The task is to find which of 12 crystals that contain gallium has a maximum zone-centre phonon frequency without LO shift of 1183.3 cm⁻¹, within 20.0 cm⁻¹. The maximum zone-centre phonon frequency without LO shift is computed with PBEsol in GPAW, one candidate at a time. Earlier calculations give the following values of mean nearest-neighbour distance for the candidates:

| candidate | mean nearest-neighbour distance (Å) |
|---|---|
| CaGaGeH (P3m1) | 2.103 |
| LiGaPd2 (Heusler) | 2.590 |
| Ga2AsP (R3m) | 2.385 |
| Ga2AsP (P-4m2) | 2.405 |
| BaGa2 (P6/mmm) | 2.886 |
| Ga4SeC2S (I-4) | 2.120 |
| AlGa5As6 (Cm) | 2.462 |
| Ga2CdSe4 (I-4) | 2.461 |
| GaIn3Sb2As2 (Cm) | 2.597 |
| MnGa2Si (Heusler) | 2.716 |
| LiGaS2 (I-42d) | 2.329 |
| AlGaRu2 (P4/mmm) | 2.586 |

Earlier results for crystals that contain gallium show that those with a larger mean nearest-neighbour distance mostly have a lower maximum zone-centre phonon frequency without LO shift. We use this to guide the choice of the next candidate.

The first candidate is GaIn3Sb2As2, and its maximum zone-centre phonon frequency without LO shift comes out at 242.8 cm⁻¹. Too low. We move to a crystal with a smaller mean nearest-neighbour distance, namely CaGaGeH (2.103 Å), which gives 1187.1 cm⁻¹. This crystal meets the target of 1183.3 cm⁻¹ within the tolerance, so it is the one we were looking for, found after two runs.